Search over share of Eu replaced by Ba for EuO (rock salt). Goal: volume per atom 20.6 Å³ ± 0.3 Å³. Each run uses PBE in the unnamed plane-wave code. The available settings are limited to 0, 25, 50, 75 and 100 %.

At 0 % the result is 16.2 Å³. The first run used the setting at one end of the range, and its value came out too low. That leaves only the settings on one side, so 25 % is tried next. It gives 17.7 Å³. By a linear estimate the target lies at about 73 %. The next run is at the nearest available setting, 75 %: 20.5 Å³. The target was 20.6 Å³. This result is within tolerance, and the search stops here.